# Locating a target refractive index at 589 nm with excitons among crystals of four elements

Calculations with HSE06+BSE in VASP are made for one candidate at a time, to find which of 14 crystals of four elements has a refractive index at 589 nm with excitons of 1.938 within 0.020. Structures relaxed previously with HSE06 were used for these calculations.

The mean atomic mass of each candidate is already known and is listed below.

| candidate | structure | mean atomic mass (u) |
|---|---|---|
| Sr2NbAlO6 | P4/mmm | 39 |
| Mg2HfTiO6 | R3 | 37 |
| SrHf2PbO6 | Imm2 | 75 |
| CaHf2PbO6 | Imm2 | 70 |
| SiGe2SnO8 | Immm | 35 |
| ScInB2O6 | R-3 | 28 |
| Y2CuAgO4 | P-3m1 | 52 |
| LaLuAl2O6 | P4/mmm | 46 |
| BaHf2PbO6 | Imm2 | 80 |
| LaYSi2O7 | C2/c | 36 |
| La3LuAl4O12 | Im-3m | 45 |
| Hf2SiGeO8 | P2/c | 49 |
| ScTaPb2O6 | P2_1/c | 74 |
| Hf2SiSnO8 | Immm | 53 |

Earlier results for crystals of four elements indicate that a higher mean atomic mass mostly comes with a higher refractive index at 589 nm with excitons, and the candidates are chosen with this in mind.

As the first candidate, BaHf2PbO6 is calculated, and its refractive index at 589 nm with excitons comes out as 2.388.

Too high a value is obtained, so the search moves to a lower mean atomic mass. For LaLuAl2O6, with 46 u, the result is 2.152.

As the value is too high, ScInB2O6 is calculated next, its mean atomic mass being lower at 28 u. The result is 1.940.

The target is met by this crystal, so no further candidates are examined.